Determination of the strain along [0001] under uniaxial stress at which Mo2SeS3 (P3m1) attains a prescribed effective hole mass

It is asked at which strain along [0001] under uniaxial stress the effective hole mass of Mo2SeS3 (P3m1) reaches 0.73 mₑ, within 0.01 mₑ. The question is answered by calculations with vdW-DF-cx in SIESTA. The settings open to calculation are restricted to -3, -2, -1 and 0 %.

The search is begun at 0 %, where 0.83 mₑ is obtained. A value that is too high was obtained in the first run, which used the end point of the range of settings. The remaining settings all lie on one side of it, and −2 % is taken next. It gives 0.73 mₑ. The deviation from the target of 0.73 mₑ is within the tolerance, so the search stops here, after two runs in all.